# Which of the crystals with the fluorite structure has the wanted minimum optical phonon frequency

Which of 10 crystals with the fluorite structure has a minimum optical phonon frequency of 1099.4 cm⁻¹, within 40.0 cm⁻¹? The minimum optical phonon frequency is calculated with SevenNet-l3i5 in SevenNet, one candidate at a time.

The table below lists each candidate with its mean atomic mass, which is known in advance.

```
candidate,mean atomic mass (u)
ScH2,15.66
ZrSe2,83.06
PtW2,187.59
LaH2,46.98
ZrO2,41.07
NiSi2,38.29
CaF2,26.02
MnSi2,37.04
TiH2,16.63
ZrS2,51.78
```

Earlier data on crystals with the fluorite structure show a tendency that helps here. Those with a higher mean atomic mass mostly have a lower minimum optical phonon frequency, and the next candidate is chosen accordingly. First calculated is ZrO2, and the result is 212.3 cm⁻¹. Because this is too low, we try ScH2, which has a lower mean atomic mass (15.66 u), and obtain 1271.8 cm⁻¹. A straight line through the last two results puts the target at a mean atomic mass of about 19.79 u. Of the candidates left, TiH2 comes nearest (16.63 u), and it gives 1074.0 cm⁻¹. The search ends with TiH2, whose value of 1074.0 cm⁻¹ meets the target of 1099.4 cm⁻¹. It took three runs.